# Sn (diamond): setting the lattice parameter a through the choice of pressure

I searched for the pressure that gives Sn (diamond) a lattice parameter a of 6.480 Å, accepting a deviation of 0.005 Å. All runs used PET-MAD-S 1.6 with UPET 0.3.1. Please keep in mind that only 0, 0.5, 1 and 2 GPa can be computed. Intermediate settings are not accessible.

At 0 GPa, the calculation gives 6.581 Å. Because pressure usually shortens the lattice parameters, and the current value is too high, the appropriate next step is 0.5 GPa. The run there gives 6.553 Å. A straight line through the last two runs reaches the target at about 1.80 GPa. The nearest available setting is 2 GPa, which gave 6.479 Å. With the result inside the tolerance, the search stops at this point.

The full set of runs, in the order in which they were carried out, is given below.

```
pressure (GPa)  a (Å)
0               6.581
0.5             6.553
2               6.479
```